Finding the biaxial strain in the (001) plane that gives Ba2YInSe5 (Cmc2_1) a chosen minimum direct gap

Which biaxial strain in the (001) plane gives Ba2YInSe5 (Cmc2_1) a minimum direct gap of 1.647 eV, to within 0.005 eV? r2SCAN runs in GPAW 26.7.0 settle this. Only the settings -1, -0.5, 0, +0.5 and +1 % are available for runs.

First run: +1 %, giving 1.574 eV. Since the first run sat at one end of the range and came out too low, only the settings on the opposite side are left. 0 % is next and gives 1.620 eV. A straight line through the last two runs reaches the target at about -0.59 %. The nearest available setting is -0.5 %, which gives 1.644 eV. This matches the target of 1.647 eV within the tolerance, so the search ends after three runs.